We want to find the pressure at which CoSn (P6/mmm) has a density of 9.94 g/cm³, give or take 0.05 g/cm³. To find it, we run PBEsol calculations in SIESTA 5.4.2. The available settings are limited to 0, 5, 10 and 20 GPa.

Our first try is at 0 GPa, which gives 8.95 g/cm³. Our current value is too low, and pressure raises the density. The search therefore moves to 5 GPa, which gives 9.24 g/cm³. A straight line through the last two runs reaches the target at about 17.1 GPa. The nearest setting available is 20 GPa, which gives 9.93 g/cm³. That is within the tolerance, so the search ends here.